Aim of this series: the biaxial strain in the (0001) plane giving AlP (wurtzite) a minimum direct gap of 2.582 eV within 0.020 eV, found from runs with PBEsol in VASP 6.6.1. The runs were limited to -2.25, -1.5, -0.75 and 0 %. No other settings were possible.

Run 1 was made at 0 % and gave 2.331 eV. The first run had used a setting at one end of the range, and its result was too low. Only settings on one side were left, so −0.75 % came next. It gave 2.458 eV. The last two results, joined by a straight line, put the target near −1.48 %. The next run was at −1.5 %, the closest available, and gave 2.580 eV. The search ended here, since the result was inside the tolerance. Total: three runs.